Goal: a band gap of 2.178 eV for CdS (zinc blende), within 0.100 eV, by tuning the share of Cd replaced by Mg. Calculations: r2SCAN in the unnamed code. Runs are possible at 0, 25, 50, 75 and 100 % and at no other setting.

The first run, at 75 %, gives 3.285 eV. That is too high, and one run does not tell me which way to go, so I made a second run at 100 %. It gives 4.141 eV. A straight line through the last two runs reaches the target at about 43 %. The nearest setting available is 50 %, which gives 2.632 eV. The linear estimate from the last two runs is about 35 %. I used 25 %, the closest setting, and got 2.115 eV. Good enough: the result is within tolerance, and I made four runs in total.